The aim is a volume per atom of 5.88 Å³ for BN (wurtzite), within 0.01 Å³, and the strain along [11-20] under uniaxial stress needed for it is determined by calculation (PBEsol, Quantum ESPRESSO 7.5). Calculations can be carried out only at the following settings: -3, -2, -1 and 0 %.

A first run was made at -1 %, giving 5.84 Å³. With the value so far being too low, the search is moved towards 0 %, because stretching a crystal usually gives it more volume. This run gives 5.88 Å³. The value is accepted, since it falls within the tolerance of the target. The search ends after two runs.